Among 9 crystals of space group R-3 that contain oxygen, a crystal with a mean nearest-neighbour distance of 2.060 Å within 0.010 Å is sought. The mean nearest-neighbour distance is obtained for one candidate after another from r2SCAN+rVV10 calculations in the unnamed plane-wave code. For all candidates, the mean atomic mass is available in advance, as given in the following table.

```
candidate  mean atomic mass (u)
La2ZrPbO6                  67.2
CaPbO3                     59.1
ZnGeO3                     37.2
ScGaO3                     32.5
TaNbH2O6                   37.2
CdPbO3                     73.5
ZnSnO3                     46.4
TaNbAg2O6                  58.6
MnSnO3                     44.3
```

Within crystals of space group R-3 that contain oxygen, earlier results show a larger mean nearest-neighbour distance for most of those with a higher mean atomic mass. This serves as a guide in choosing among the candidates.

The search begins with TaNbAg2O6. Its mean nearest-neighbour distance is calculated as 2.071 Å. With the result too high, a candidate with a lower mean atomic mass is selected, namely MnSnO3 at 44.3 u. It yields 2.054 Å. This is the crystal in question, and no further candidates are examined.